I looked for the strain along [0001] under uniaxial stress that brings the transverse strain of Zr2AlC (P6_3/mmc) to 0.113 %, within 0.020 %, using PBEsol in VASP 6.6.1 and trying one setting after another. Runs are possible only at -1, -0.5, +0.5 and +1 %, so that is the set of settings to choose from.

To begin with I tried +1 %, which gave -0.193 %.

The value so far was too low, and since a crystal that is stretched in one direction usually shrinks across it, the next setting had to lie on the side that corrects this. I chose +0.5 %, which gave -0.098 %.

From a linear estimate based on the last two runs, the target should lie near -0.61 %, so I went to the nearest available setting, -0.5 %, and got 0.102 %.

Since this lies within the tolerance, the search was complete after three runs.